Band gap of BeCl2 (Ibam) as a function of biaxial strain in the (100) plane

The aim is to find the biaxial strain in the (100) plane at which BeCl2 (Ibam) has a band gap of 7.064 eV to within 0.006 eV. Each run is an r2SCAN+D3(BJ) calculation in VASP 6.6.1. The accessible settings are limited to -2, -1, 0, +1 and +2 %.

The first run, at 0 %, gives 7.076 eV. The value is too high, but a single point gives no direction. At +2 % the result is 7.130 eV. The last step went the wrong way, so the next run is at -1 %, on the other side. It gives 7.047 eV. No setting meets the target. Adjacent settings -1 % and 0 % give results on either side of 7.064 eV, neither within the tolerance. With 7.076 eV, 0 % is the closer of the two. A linear estimate between them places the target at about -0.4 %.

All runs described above are listed below in the order they were made.

```
strain (%),band gap (eV)
0,7.076
2,7.130
-1,7.047
```